Calculations with PBE, carried out in GPAW 26.7.0 for one candidate after another, are used to find which of 14 crystals that contain manganese has a maximum atomic spin moment of 3.35 μB within 0.06 μB.

Earlier calculations give the volume per atom of each candidate, as listed in the following table.

```
candidate            volume per atom (Å³)
Ba2MnCrO6 (P-3m1)                  13.867
MnAu2 (I4/mmm)                     17.040
TaNbMnMo3 (R3m)                    16.261
MnZn3 (Cu3Au type)                 13.825
Mn2ZnAu (P4/mmm)                   15.415
MnCrTl2Cl6 (P4/mmm)                25.266
MnRh (CsCl type)                   14.034
Mn3Fe2RuAs3 (Amm2)                 13.704
MnAgAs (P4/nmm)                    17.388
MnNi6O8 (Fm-3m)                     9.881
MnFe3Pt4 (I4/mmm)                  14.223
Mn5CdTe6 (C2/m)                    23.909
TiMnPb2O6 (P4/mmm)                 12.099
LiMnS2 (R-3m)                      16.260
```

Within crystals that contain manganese, earlier results show the maximum atomic spin moment mostly rising as the volume per atom does, so that a larger volume per atom points to a larger maximum atomic spin moment. This guides the selection. We begin with Mn2ZnAu, which gives 3.51 μB. This is too high, so a crystal with a smaller volume per atom comes next: MnFe3Pt4, with 14.223 Å³. It gives 3.34 μB. Here the target of 3.35 μB is met, and the crystal in question has been found after two runs.